This memo records a search for the biaxial strain in the (110) plane at which ZrHfTiSiO8 (I-4m2) reaches a mean nearest-neighbour distance of 1.790 Å, give or take 0.001 Å. All runs use PBE in VASP. Only the following settings can be run: -1, 0, +1 and +2 %.

At 0 % the result is 1.794 Å. Status: the value is too high. From physics, stretching a crystal usually moves its atoms apart. I therefore ran -1 % next, which returned 1.790 Å. This is close enough to the target of 1.790 Å, and the search ends after two runs.